Which share of Se replaced by S gives Ga2TeSe (single layer) a lattice parameter a of 3.86 Å, within 0.01 Å? Each run is an r2SCAN calculation in VASP. Only the settings 0, 33.3, 66.7 and 100 % are open for runs.

Run 1 at 0 % yields 3.93 Å. First run at an extreme setting: the value is too high. All remaining settings lie on one side of it. Next is 66.7 %, with a result of 3.88 Å.

A straight line through the last two runs reaches the target at about 93 %. Nearest available setting: 100 %, giving 3.85 Å. This meets the target within the tolerance, and no further runs are needed.